Calculations with PBEsol+D3 in GPAW are used to find, among 15 crystals that contain sulfur, one with a minimum direct gap of 1.29 eV within 0.08 eV. Each calculation treats a single candidate.

The mean nearest-neighbour distance of each candidate is known from earlier calculations and is listed in the following table.

| candidate | mean nearest-neighbour distance (Å) |
|---|---|
| Ga4SeS3 (P3m1) | 2.368 |
| Zn2TeS (P3m1) | 2.379 |
| SnSeS (P3m1) | 2.623 |
| CdS (P6_3mc) | 2.496 |
| InBiS3 (R3c) | 2.580 |
| In2SeS (R3m) | 2.567 |
| ZnAl2S4 (spinel) | 2.323 |
| ZnS (wurtzite) | 2.298 |
| Zn4Te2SeS (P-42m) | 2.416 |
| GaS (R-3m) | 2.340 |
| Al2HgS4 (spinel) | 2.420 |
| In4Se3S (P3m1) | 2.596 |
| GaIn5Se5S (P3m1) | 2.578 |
| Al4Se3S (P3m1) | 2.409 |
| Ga4Se3S (P3m1) | 2.421 |

The selection relies on a trend found earlier for crystals that contain sulfur: a larger mean nearest-neighbour distance mostly accompanies a smaller minimum direct gap.

Starting with In2SeS, one obtains 0.50 eV. Since the value is too low, the search moves to a smaller mean nearest-neighbour distance and takes Ga4Se3S (2.421 Å), which yields 0.94 eV. A straight line through the last two results places the target at a mean nearest-neighbour distance of about 2.305 Å. Of the remaining candidates, ZnS comes nearest (2.298 Å), and it gives 2.28 eV. By a linear estimate, the target corresponds to a mean nearest-neighbour distance of about 2.389 Å. The candidate nearest to this, Zn2TeS at 2.379 Å, yields 0.29 eV. The last two results, connected by a straight line, point to a mean nearest-neighbour distance of about 2.338 Å. The next candidate is therefore GaS, whose mean nearest-neighbour distance of 2.340 Å is closest. Its result is 1.43 eV. The result exceeds the target. The next candidate is therefore Ga4SeS3, whose mean nearest-neighbour distance is larger at 2.368 Å. Its result is 1.34 eV. The crystal sought has thereby been found, after six runs in total.